The task is to find which of 11 crystals that contain potassium has a bulk modulus of 154 GPa, to within 6 GPa. We work through the candidates one by one. The calculations use MACE-MPA-0 in MACE.

The following table gives the formation energy of every candidate, taken from earlier calculations.

```
candidate,structure,formation energy (eV/atom)
K2Na2HCl3,I4/mmm,-1.48
KAs2,cubic Laves,-0.15
KSrNbPO6,F-43m,-2.34
KCrS2,R-3m,-0.94
K5Sr2Sb3,I4/mmm,-0.60
KNaLi6Pb2O8,P1,-1.64
K2TaSbO6,P4/mmm,-2.24
KSr2AsCl2,P-6m2,-1.75
Cs2K3NaTeO2,P-4m2,-1.06
K2Ca2AsP,P4mm,-0.83
KSrTaNbO6,F-43m,-2.88
```

Earlier results for crystals that contain potassium show a trend. Those with a higher formation energy mostly have a lower bulk modulus. I used this to choose the next candidate.

The first candidate is KAs2. Its bulk modulus comes out as 52 GPa. The result is below the target. The next candidate should have a lower formation energy. We choose K2Na2HCl3, at −1.48 eV/atom. It gives 17 GPa. The result for K2Na2HCl3 moved away from the target. This goes against the rule of thumb. So formation energy is not all that counts. We continue the search. Since the result is too low, we look for a lower formation energy. KSrNbPO6 has −2.34 eV/atom. Its result is 171 GPa. From the last two results, a straight line suggests a formation energy near −2.25 eV/atom. We take K2TaSbO6, whose formation energy is −2.24 eV/atom. The result is 157 GPa. This result is within the tolerance, so the search is over. This is the crystal we wanted.